The question is which of 11 crystals of space group P4_2/mnm has a formation energy of -0.97 eV/atom, within 0.06 eV/atom. I calculated the formation energy one candidate at a time with PBE in VASP 6.6.1.

For each candidate, the volume per atom is known from earlier calculations and is shown below.

```
candidate  volume per atom (Å³)
PbO2                      14.84
Cr2TeO6                   10.74
WO2                       11.31
GeO2                       9.75
YCr4Si2                   14.33
Zn3Co                     15.64
TmNi4P2                   12.72
YMnAu2Sn                  21.35
YV4Si2                    15.94
YNi4Ge2                   14.19
ZnBi2O6                   13.46
```

I chose the next candidate using a trend from earlier results: for crystals of space group P4_2/mnm, a larger volume per atom mostly means a higher formation energy.

The first candidate is YNi4Ge2, and its formation energy comes out as -0.53 eV/atom. Since the value is too high, the next choice is WO2, whose volume per atom is smaller at 11.31 Å³. The result is -1.85 eV/atom. A linear estimate from the last two results gives a volume per atom of roughly 13.23 Å³, so I went with ZnBi2O6 (13.46 Å³), the closest left, and got -0.93 eV/atom. So this crystal is the answer, after three runs.